Which share of Ni replaced by Pt gives FeNi3 (Cu3Au type) a density of states near the Fermi level of 1.094 states/eV per atom, within 0.010 states/eV per atom? This is determined with PBEsol in FLEUR. The settings open to calculation are 0, 33.3, 66.7, 83.3 and 100 %, and no others.

First run at 66.7 %: 0.955 states/eV per atom. Too low. With one run the direction is unknown, so a second run is made at 100 %: 1.100 states/eV per atom. This is within the tolerance. The search is complete after two runs.